## Finding the wanted effective hole mass among crystals that contain aluminium

You want to know which of 12 crystals that contain aluminium comes to an effective hole mass of 2.32 mₑ, give or take 0.08 mₑ. I work through them one at a time with GLLB-SC in GPAW 26.7.0. The geometries are those relaxed with PBEsol, a separate step with another method. We already have the band gap for every candidate from earlier calculations. They are:

| candidate | structure | band gap (eV) |
|---|---|---|
| Al3InAs4 | Pm | 2.15 |
| Al3Ga2InP6 | Pm | 2.61 |
| AlGaInB5N8 | Pm | 4.09 |
| Al2InN3 | I-4m2 | 3.12 |
| Al3InN4 | P3m1 | 2.65 |
| KAlSiO4 | P6_3 | 8.65 |
| ScAl2GaN4 | P-42m | 4.95 |
| AlGa5N6 | P3m1 | 3.57 |
| Al3InN4 | Pm | 3.62 |
| Al2GaInSe6 | Pm | 1.97 |
| Al2InAs3 | Imm2 | 2.10 |
| Al2GaAs3 | I-4m2 | 2.19 |

The choice follows a trend from earlier results for crystals that contain aluminium: a larger band gap mostly comes with a larger effective hole mass. First comes Al3InN4 (Pm). Its effective hole mass is 0.92 mₑ. Too low, so I move to a larger band gap. KAlSiO4 has 8.65 eV and comes out at 2.67 mₑ. The value is too high. Next is ScAl2GaN4, with a smaller band gap of 4.95 eV, and it gives 2.27 mₑ. This lies within the tolerance, so the search ends with this crystal after three runs.